### Selection of a crystal by band gap from crystals of three elements

To identify which of 15 crystals of three elements reaches a band gap of 1.27 eV, within 0.20 eV, the candidates are calculated in turn with evGW@r2SCAN in VASP. The geometries were taken from an earlier relaxation with HSE06.

For every candidate, the mean atomic mass is already available, as listed below.

```json
[
  {"candidate": "Cd2SnO4 (Pbam)", "mean atomic mass (u)": 58},
  {"candidate": "ScTiO3 (Pmn2_1)", "mean atomic mass (u)": 28},
  {"candidate": "ScInO3 (Pmn2_1)", "mean atomic mass (u)": 42},
  {"candidate": "ZnSnAs2 (I-42d)", "mean atomic mass (u)": 83},
  {"candidate": "BeGeP2 (I-42d)", "mean atomic mass (u)": 36},
  {"candidate": "Al3InP4 (Amm2)", "mean atomic mass (u)": 40},
  {"candidate": "MgGeP2 (I-42d)", "mean atomic mass (u)": 40},
  {"candidate": "GaAuS2 (I-42d)", "mean atomic mass (u)": 83},
  {"candidate": "Al3GaP4 (Amm2)", "mean atomic mass (u)": 34},
  {"candidate": "ZnGeAs2 (I-42d)", "mean atomic mass (u)": 72},
  {"candidate": "Si5SnN8 (Pm)", "mean atomic mass (u)": 27},
  {"candidate": "LiScO2 (R-3m)", "mean atomic mass (u)": 21},
  {"candidate": "KTlO (C2/m)", "mean atomic mass (u)": 86},
  {"candidate": "Li3BiO4 (I-43m)", "mean atomic mass (u)": 37},
  {"candidate": "MgSiO3 (Cmcm)", "mean atomic mass (u)": 20}
]
```

It is known from earlier results for crystals of three elements that the band gap is mostly smaller when the mean atomic mass is higher. The search is directed accordingly. The first candidate is Li3BiO4, for which a band gap of 3.95 eV is obtained. As the value is too high, Cd2SnO4 is calculated next, its mean atomic mass being higher at 58 u. The result is 2.00 eV. A mean atomic mass of about 66 u is estimated for the target by a straight line through the last two points. ZnGeAs2, with 72 u, comes nearest and yields 1.14 eV. The target is met by this crystal, so no further candidates are examined.